We want the share of N replaced by C at which Nb4N3 (I4/mmm) has a lattice parameter b of 6.194 Å, to within 0.004 Å. The runs below use PET-OMAD-S in UPET. For this question, the choice is limited to 0, 16.7, 50, 83.3 and 100 %, since those are the only settings at which runs are possible.

Run 1 is at 0 % and yields 6.171 Å. Starting from an extreme setting, the first result was too low. Settings on that side are exhausted by definition, so we move inward to 16.7 %. The result there is 6.192 Å. This is acceptably close to the target of 6.194 Å, so the search is complete.